This search finds the share of Cd replaced by Mg that gives ZnCd4Se2S3 (Imm2) a density of 3.196 g/cm³, within 0.100 g/cm³. Each run is an r2SCAN calculation in VASP 6.6.1. The accessible settings are limited to 0, 37.5, 50, 87.5 and 100 %.

Run one, at 50 %: 4.055 g/cm³.

The value lies above the target. With one point the direction is unknown, so a second run follows at 0 %, giving 5.030 g/cm³.

Wrong direction. The run at 87.5 %, on the other side, gives 3.255 g/cm³.

This is within the tolerance, so the search ends.